This search seeks the biaxial strain in the (100) plane for which the minimum direct gap of SiO2 (Ama2) equals 7.58 eV within 0.01 eV. All runs are HSE06@PBE calculations in GPAW. Before these calculations, the structures were relaxed with PBEsol. Only the settings -2, -1, 0, +1 and +2 % are available for calculation.

At +2 %, the first run yields 7.38 eV.

At the starting setting, which lies at one end of the range, the value came out too low. All remaining candidates lie on one side of this setting. Of these, +1 % was run next. Its result is 7.44 eV.

Drawing a straight line through the last two runs gives about -1.3 %. At -1 %, the nearest available setting, the result is 7.54 eV.

A linear estimate from the last two runs places the target near -1.8 %. The run at -2 %, the nearest available setting, gives 7.58 eV.

This result matches the target of 7.58 eV within the tolerance. The search ends here, after four runs.